The target is a density of 4.302 g/cm³ ± 0.010 g/cm³ for Al3Ga3SbAs5 (Cm). The required biaxial strain in the (001) plane is found from PBE runs in GPAW. Calculations are available only at -1, 0, +1 and +2 %.

At +2 %, the result is 4.261 g/cm³. The value is too low. Since stretching a crystal usually lowers its density, the next setting is 0 %, which gives 4.393 g/cm³. The linear estimate is about +1.4 %. Its nearest available setting, +1 %, returns 4.327 g/cm³. Between the adjacent settings +1 % and +2 %, the result crosses the target of 4.302 g/cm³ without either falling within tolerance. +1 % is closest, with 4.327 g/cm³. Linear interpolation gives about +1.4 %.

All runs described above are listed below in the order performed.

| strain (%) | density (g/cm³) |
|---|---|
| 2 | 4.261 |
| 0 | 4.393 |
| 1 | 4.327 |